Among 9 crystals of space group P4/mmm that contain sulfur, a crystal with a Young's modulus of 76.3 GPa within 1.0 GPa is sought. The Young's modulus is calculated for one candidate at a time, with r2SCAN in the unnamed code.

The formation energy of each candidate is known from earlier calculations and is listed below.

```
candidate,formation energy (eV/atom)
CaSn3Se2S2,-0.89
Pb2SeS,-0.68
CaSn3SeS3,-0.91
Sn3PbSe2S2,-0.45
LaSc2S4Br,-2.16
Sn3PbSe3S,-0.46
LaSc2S4I,-2.07
Ge2SeS,-0.13
Sn3PbSeS3,-0.45
```

A trend is known from earlier results for crystals of space group P4/mmm that contain sulfur: a higher formation energy mostly goes with a higher Young's modulus. It is applied here to guide the choice.

The search starts with Sn3PbSe3S, which gives 77.6 GPa. As the last value lies above the target, Pb2SeS, with a lower formation energy of -0.68 eV/atom, follows. It yields 76.0 GPa. The crystal sought is thereby found, and no further candidates are examined.